Which of 9 crystals that contain phosphorus has a volume per atom of 23.113 Å³, within 0.600 Å³? Volume per atom is calculated for one candidate at a time with MACE-MPA-0 in MACE. Mean atomic mass of the candidates, known in advance:

| candidate | structure | mean atomic mass (u) |
|---|---|---|
| GaIn2AsP2 | P3m1 | 73 |
| Al3As2P | Imm2 | 44 |
| TaNbAsP | Imm2 | 95 |
| Ca3PN | Pm-3m | 33 |
| Ba4BiPS | I4mm | 117 |
| MgSnP2 | I-42d | 51 |
| NaMgPO3 | Cmcm | 21 |
| BP | wurtzite | 21 |
| B2AsPO8 | I-4 | 21 |

Among crystals that contain phosphorus, a higher mean atomic mass has mostly gone with a larger volume per atom in earlier results, and the search uses this. GaIn2AsP2 is calculated first. Result: 25.733 Å³. The result exceeds the target. The next choice, MgSnP2, has a lower mean atomic mass of 51 u and gives 25.161 Å³. Since the value is above the target, Al3As2P is chosen for its lower mean atomic mass (44 u). Result: 22.423 Å³. No untried candidate has a mean atomic mass in the interval from 44 u to 51 u, which is where the results so far and the search rule place the wanted crystal. The search therefore ended without finding it. The closest result was 22.423 Å³, obtained for Al3As2P.